Pressure as a route to a target mean nearest-neighbour distance in Na6GeS (P-6m2)

This search looks for the pressure at which the mean nearest-neighbour distance of Na6GeS (P-6m2) equals 2.9223 Å, to within 0.0070 Å. All runs are done with PBE in SIESTA. Runs can only be done at 0, 1, 2 and 4 GPa.

Starting at 0 GPa, the calculation gives 2.9642 Å. The current result is too high, and pressure usually brings the atoms closer together. The search therefore continues with 2 GPa, which gives 2.8838 Å. A straight line through the last two points crosses the target at about 1.0 GPa. Of the available settings, 1 GPa is nearest. It gives 2.9205 Å. This is within the tolerance, and the search ends after three runs.